**Finding the biaxial strain in the (100) plane that sets the Young's modulus of B3PN2 (I-4m2)**

At which biaxial strain in the (100) plane does the Young's modulus of B3PN2 (I-4m2) reach 560.9 GPa, within 4.0 GPa? Calculations with PBEsol in Quantum ESPRESSO 7.5 answer this. Only the values -2, -1, 0, +1 and +2 % can be sampled in the calculations.

The first run, at 0 %, gives 582.3 GPa. This is too high. One run does not show which way to go, so a second run is made at +2 %. It gives 537.2 GPa. The last two runs, joined by a straight line, point to about +0.9 %. At +1 %, the nearest available setting, the result is 560.1 GPa. This result lies close enough to the target of 560.9 GPa. The search stops after three runs.

Below is the full list of runs, in the order in which they were made.

| strain (%) | Young's modulus (GPa) |
|---|---|
| 0 | 582.3 |
| 2 | 537.2 |
| 1 | 560.1 |